Calculations with PBEsol in VASP 6.6.1 were used to find the share of In replaced by Al at which In2AsP (Pmn2_1) has a mean nearest-neighbour distance of 2.39 Å, within 0.01 Å. The calculations are limited to 0, 25, 50, 75 and 100 %.

The first run, at 0 %, gave 2.57 Å. The search began at an extreme setting. That run gave a value above the target. All remaining candidates therefore lie on one side. The next run, at 50 %, gives 2.44 Å. The last two runs define a straight line that meets the target at roughly 69 %. The nearest setting we could use was 75 %, and it gave 2.41 Å. A straight line through the last two runs reaches the target at about 92 %. The nearest available setting is 100 %, which gave 2.39 Å. This meets the tolerance. In total, the search required four runs.